Which of 11 crystals that contain phosphorus has a density of 4.64 g/cm³, within 0.10 g/cm³? The density is calculated for one candidate at a time, with PET-MAD-S 1.6 in UPET 0.3.1. The candidates are listed below together with their known mean atomic mass.

\begin{tabular}{lrr}
\hline
candidate & structure & mean atomic mass (u) \\
\hline
KSnPBr2 & P-6m2 & 69.7 \\
Ga2In2Sb3P & Fmm2 & 95.7 \\
Al5In2Sb3AsP3 & Cm & 64.1 \\
SrLa2P2Cl2 & Cc & 71.2 \\
Ta2AsP & Cm & 116.9 \\
AlGa3As3P & R3m & 61.5 \\
LiGePO4 & I-4 & 24.9 \\
Al3Ga2In3P8 & Cm & 50.8 \\
TaNb6P7 & R-3m & 68.2 \\
MgGeBiP & R3m & 84.2 \\
Al2SbP & Cm & 51.7 \\
\hline
\end{tabular}

Earlier results for crystals that contain phosphorus show that those with a higher mean atomic mass mostly have a higher density. This was used to guide the choice of candidates.

Ta2AsP is calculated first. A density of 11.77 g/cm³ is obtained.

With the result too high, Al2SbP is taken next, as its mean atomic mass of 51.7 u is lower. It gives 3.48 g/cm³.

The straight line through the two latest results indicates a mean atomic mass of about 60.8 u. Among those left, AlGa3As3P, at 61.5 u, is nearest. It yields 4.60 g/cm³.

The target 4.64 g/cm³ is thereby met, so this crystal was taken as the one looked for.